The shear strain between [1-100] and [0001] giving GeBi4Te7 (P-3m1) a minimum direct gap of 0.668 eV (within 0.007 eV) is sought. Each run uses GLLB-SC in GPAW 26.7.0. Geometry from a prior relaxation with rev-vdW-DF2. Runs are available only at 0, +2.25, +4.5 and +6.75 %.

The first calculation, at 0 %, gives 0.809 eV. Result of the first run is above the target. That run already sat at the limit of the range, so the search can only move one way. +2.25 % gives 0.799 eV. The last step helped but did not reach the target, so +6.75 % is next. It gives 0.668 eV. The result is close enough to 0.668 eV. Search ends.